**Target effective electron mass among crystals that contain indium**

The aim is to find, among 17 crystals that contain indium, a crystal whose effective electron mass is 0.35 mₑ within 0.01 mₑ. Each candidate is calculated in turn with TPSS in VASP. The geometries used here come from an earlier relaxation with PBEsol. Previous calculations give the band gap of all candidates. They are shown in the following table.

\begin{tabular}{lrr}
\hline
candidate & structure & band gap (eV) \\
\hline
ScAl2InO6 & P-3m1 & 3.053 \\
Al3InO6 & R3 & 3.804 \\
Al3In2P5 & R3m & 1.155 \\
Al2GaIn2P5 & Cm & 1.258 \\
MgZn2In2O6 & R3m & 1.035 \\
AlGa3In2N6 & P31m & 1.215 \\
In2Ge2O7 & C2/m & 2.238 \\
Y3Ga2InN6 & Cm & 1.622 \\
Y3Sc2InN6 & Cm & 0.485 \\
In8SiGeO16 & P-1 & 1.256 \\
Y2Al3In3N8 & R-3m & 1.503 \\
Y3AlIn2N6 & P31m & 0.733 \\
AlGa2In2P5 & Imm2 & 1.428 \\
Sc2InN3 & I4/mmm & 0.553 \\
ScAl2InO6 & R3 & 3.620 \\
ScInO3 & R3c & 2.993 \\
Al3GaIn2P6 & P31m & 1.622 \\
\hline
\end{tabular}

Among crystals that contain indium, a larger band gap mostly goes with a larger effective electron mass. This is known from earlier results. We use it to choose the next candidate. For Sc2InN3, the first candidate, the effective electron mass is 0.29 mₑ. The result is below the target. A larger band gap is chosen next: Al3In2P5, with 1.155 eV, which gives 0.35 mₑ. This value is within the tolerance. The search ends with this crystal, after two runs.